### Finding the strain along [0001] under uniaxial stress that gives NbIr6W (P-6m2) the wanted mean nearest-neighbour distance

The question is at which strain along [0001] under uniaxial stress the mean nearest-neighbour distance of NbIr6W (P-6m2) reaches 2.7227 Å, within 0.0010 Å. I answered it with PBEsol calculations in VASP 6.6.1. Only -2, -1, 0, +1 and +2 % are available as settings for the runs, so intermediate values can't be checked directly.

Starting at -1 %, the result is 2.6976 Å.

As the value is too low and stretching a crystal usually moves its atoms apart, the search shifts to +1 %. That run gave 2.7200 Å.

That was a step in the right direction but too small. At +2 %, further on, the result is 2.7227 Å.

Good enough, as it's inside the tolerance, and the search ends there.